Which pressure gives Ga4In4Se7S (P3m1) a minimum direct gap of 0.49 eV, to within 0.01 eV? We find out by calculating with PBE+D3(BJ) in GPAW. We can only run calculations at 0, 2, 4 and 8 GPa, so those are the settings we have to work with.

Running first at 0 GPa, we get 0.47 eV. Starting at an end of the range, we get a value that is too low. That leaves one direction to search in. 4 GPa comes next and gives 0.64 eV. The target falls between what we get at 0 GPa and at 4 GPa. We try 2 GPa, in between, and it gives 0.52 eV. Here the search runs out of settings. 0.49 eV sits between what 0 GPa and 2 GPa give, and those two are neighbours, but each falls outside the tolerance. The best we have is 0 GPa at 0.47 eV. A straight line between their results crosses 0.49 eV near 0.8 GPa.